The share of S replaced by Se that gives CdZnS2 (P-4m2) a chosen lattice parameter c

At what share of S replaced by Se does the lattice parameter c of CdZnS2 (P-4m2) come to 5.684 Å, within a tolerance of 0.010 Å? Calculations with PET-OMat-S+D3(BJ) in UPET 0.3.1 are used to find out. For this question the available runs cover 0, 25, 50, 75 and 100 % only.

The search begins at 50 %, where the result is 5.815 Å. The result is above what is sought. To learn which way the setting should change, a second calculation is done at 0 %, which gives 5.685 Å. The value is close enough to the target of 5.684 Å, which ends the search after two runs.